The question in this part is which of 17 crystals of space group Fm-3m has a formation energy of -3.23 eV/atom, within 0.10 eV/atom, where the formation energy is calculated for one candidate at a time with r2SCAN in the unnamed plane-wave code.

Since the mean atomic mass is already available for every candidate, it is given in the following table.

```
candidate,mean atomic mass (u)
Cs2ZrI6,124
Ba2HfTaO6,73
SrCaNb2O6,41
K3Bi,82
Ba2TaBiO6,76
La2TiZnO6,49
Sr2HfSiO6,48
Sr2HfTiO6,50
Sc6Al2O,38
Rb2LiSbI6,106
ZrCoF6,33
CeTl3F6,87
Sr2LiReO6,46
Cs2ZrBr6,93
AgAu7,186
InAg6Sn,110
Cs2GePbI6,131
```

For crystals of space group Fm-3m, earlier results indicate that a higher mean atomic mass usually goes together with a higher formation energy. This helped in deciding which candidate to try. Starting with SrCaNb2O6, the formation energy comes out as -3.03 eV/atom. As this is too high, a crystal with a lower mean atomic mass was needed, so ZrCoF6 (mean atomic mass of 33 u) came next and gave -3.28 eV/atom. That is within the tolerance, which identifies this crystal as the one being searched for.